Finding a wanted minimum direct gap among films that contain silicon

The question is which of 14 films that contain silicon has a minimum direct gap of 0.502 eV, within 0.100 eV. I calculated the minimum direct gap for one candidate at a time, with PBEsol in GPAW. Earlier calculations give the mean nearest-neighbour distance of each candidate. Here they are:

```
candidate,crystal structure,film,mean nearest-neighbour distance (Å)
TiSiO4(100),Cmmm,12.5 Å,1.79
Si6Ge3C(010),Cm,7.5 Å,2.19
Si2CN4(100),Aea2,8.3 Å,1.48
Si2GeC(010),Cm,3.5 Å,1.94
ZnSiO3(11-20),R3m,11.0 Å,1.76
Si3GeBr(010),–,"13 Å, H-capped, Br at the surface",2.32
Si3C(11-20),P3m1,6.7 Å,1.98
CsRbSiI5Br(010),Imm2,11.9 Å,2.86
SnSiO4(110),C222_1,10.2 Å,1.70
Si3GeC2(100),C2,5.0 Å,1.95
SrCaSi(010),Pnma,9.8 Å,2.98
ZnSiP2(11-20),P3m1,7.5 Å,2.23
TiSiN2O(010),Cc,5.8 Å,1.69
Al2SiO5(001),Cmcm,4.5 Å,1.75
```

I went by a trend seen in earlier results for films that contain silicon. Those with a larger mean nearest-neighbour distance mostly have a smaller minimum direct gap.

The search began with TiSiN2O(010). That gives 1.969 eV.

That is too high. So the next candidate has a larger mean nearest-neighbour distance: ZnSiP2(11-20), at 2.23 Å. It gives 0.946 eV.

Joining the last two results with a straight line, the target falls at a mean nearest-neighbour distance of about 2.46 Å. Of the remaining crystals, Si3GeBr(010) is closest, at 2.32 Å. It gives 0.435 eV.

This is the one. The search among the crystals stops here.